Search among 11 films that contain gallium for a band gap of 0.72 eV (tolerance 0.05 eV). Each candidate run separately, PBE in VASP. Candidates with their mean nearest-neighbour distance, as calculated before:

```
candidate           crystal structure                     film  mean nearest-neighbour distance (Å)
Ga5Sb2As3(100)                     C2                   14.1 Å                               2.5518
LaGa2(10-11)                   P6/mmm                    5.7 Å                               2.7933
BeAlGaNi3(010)                      –  12 Å, Ga at the surface                               2.3576
GaInPt(110)              half-Heusler                    4.4 Å                               2.5841
AlGaAg2O4(11-20)                P-3m1                    4.5 Å                               1.9040
AlGaAsN(11-20)                    R3m                    7.1 Å                               2.0391
AlGaBiAs(11-20)                   R3m                    8.6 Å                               2.5568
Al2GaP3(100)                    I-4m2                    3.9 Å                               2.3012
Al2Ga3AsP4(100)                  Imm2                    7.9 Å                               2.3640
TiGaSb(100)                      Fdd2                    5.3 Å                               2.6345
Al2Ga3As3P2(11-20)                R3m                    6.0 Å                               2.4150
```

Among films that contain gallium, those with a larger mean nearest-neighbour distance have mostly had a smaller band gap in earlier results, so the search uses mean nearest-neighbour distance as a guide.

AlGaAg2O4(11-20) first. Result 1.18 eV.

Too high, so the search moves to a larger mean nearest-neighbour distance. AlGaAsN(11-20), with 2.0391 Å, gives 0.76 eV.

This is the crystal sought. Search closed.